Using MACE with MACE-MPA-0, we change the biaxial strain in the (001) plane for Mg2ZnHgTe3S (Pmm2) until its strain normal to the plane lies within 0.10 % of 0.68 %. Calculations are limited to the settings -1, -0.5, +0.5 and +1 %.

The first run, at +0.5 %, gives −0.65 %. The value so far is too low. Since a crystal that is stretched in a plane usually gets thinner across it, the next setting is −0.5 %, which gives 0.64 %. The result is close enough to 0.68 %, and the search ends here.